Goal: find the shear strain between [11-20] and [0001] at which Ga3AsP2 (P3m1) has a minimum direct gap of 2.04 eV, within 0.01 eV. We use HSE06@PBE calculations in GPAW. The crystal structures were relaxed with PBEsol before these calculations. The data set covers 0, +1.5, +3 and +4.5 % and no other settings.

We start at 0 %. This gives 2.10 eV. The first run used a setting at one end of the range. Its result was too high. Only settings on one side are left. The next run uses +1.5 % and gives 2.09 eV. The last step helped, but not enough. Next is +3 %. It gives 2.04 eV. The result is within the tolerance, so no further run is needed.